**Control of the minimum direct gap of SrS (rock salt) through the pressure**

This section finds the pressure that gives SrS (rock salt) a minimum direct gap of 3.908 eV, within 0.008 eV. All runs used HSE06@PBE as implemented in GPAW. The structures used here had been relaxed with r2SCAN. Only 0, 1.5, 3 and 4.5 GPa are available as settings for the runs.

Starting at 0 GPa, we obtain 4.062 eV. Since the first run used an extreme setting and came out too high, the search could only continue in one direction. 3 GPa was next and gave 3.961 eV.

From a straight line through the last two results, the target lies at about 4.6 GPa. At 4.5 GPa, the closest setting, the value is 3.910 eV. The target was 3.908 eV, and this result is within the tolerance. The search ended after three runs.